Target: a density of 6.671 g/cm³ for BaZrGe2 (Pmn2_1), to within 0.005 g/cm³, by varying the strain along [010] under uniaxial stress. Calculations were done with LDA in VASP. Only -2, -1, 0, +1 and +2 % can be used as settings for the runs.

Starting at 0 %, we obtain 6.722 g/cm³.

Stretching a crystal usually lowers its density, as is well established. With the value too high, the search moves to +2 % and obtains 6.668 g/cm³. That falls within the tolerance, which ends the search after two runs.